Search over the biaxial strain in the (001) plane for a target volume per atom of Sc3InN4 (C2/m)

Using PET-OMat-S in UPET, we searched for the biaxial strain in the (001) plane at which the volume per atom of Sc3InN4 (C2/m) came to 12.126 Å³, within 0.020 Å³. Because runs were possible at 0, +0.75, +1.5 and +2.25 % only, the search was restricted to this set of settings.

At 0 %, the first calculation gave 11.896 Å³. At this point the value was too low. From physics, stretching a crystal usually gives it more volume. Following this, +1.5 % was run next and gave 12.137 Å³. This result was close enough to the target of 12.126 Å³, and the search was stopped after two runs.